We sought the pressure at which Zr2Ti2NbN5 (Immm) had a lattice parameter a of 3.0848 Å, within 0.0030 Å, and answered the question with PBEsol in VASP. No settings other than 0, 4, 8 and 16 GPa could be used for the runs.

The first run, at 0 GPa, gave 3.1003 Å.
So far the result had been too high. It is known that pressure usually shortens the lattice parameters. The search therefore moved to 4 GPa, and this gave 3.0862 Å.
Since the value was within the tolerance, the search concluded, having required two runs in all.